The aim is to find which of 10 films that contain oxygen has an ionisation energy of 5.9 eV, within 0.1 eV. The ionisation energy is calculated for one candidate at a time, with r2SCAN in the unnamed code. The structures were not relaxed at the level used here. They were relaxed beforehand with PBE. The candidates are listed below together with their band gap. Each value is taken from earlier calculations.

| candidate | crystal structure | film | band gap (eV) |
|---|---|---|---|
| Ga2CO(11-20) | P3m1 | 6.7 Å | 0.2 |
| Ba2ZnMoO6(110) | Fm-3m | 8.7 Å | 1.9 |
| TiVO4(100) | I-4m2 | 3.8 Å | 0.3 |
| Al2O3(100) | Pbcn | 3.5 Å | 3.6 |
| GaInO3(001) | C2/m | 17.9 Å | 0.9 |
| NaNbO3(10-11) | R-3 | 17.9 Å | 4.3 |
| MgTiO3(11-20) | R-3 | 7.6 Å | 3.2 |
| Mg2ZnCdO4(010) | Cm | 8.4 Å | 2.0 |
| ZnSnO3(001) | C2/m | 22.9 Å | 2.0 |
| Ta2O5(010) | Pmmn | 6.6 Å | 2.4 |

Within films that contain oxygen, earlier results show a trend. Those whose band gap is larger mostly have an ionisation energy that is higher. This trend guides which candidate is taken next.

Beginning with TiVO4(100), the calculated ionisation energy is 5.0 eV. A result that is too low calls for a larger band gap. The candidate Ba2ZnMoO6(110) has 1.9 eV. It yields 5.7 eV. Line through the last two results: band gap ≈ 2.4 eV. Nearest candidate left is Ta2O5(010) at 2.4 eV. It gives 5.9 eV. With this result, the target of 5.9 eV is met within the tolerance. The crystal sought has thus been found.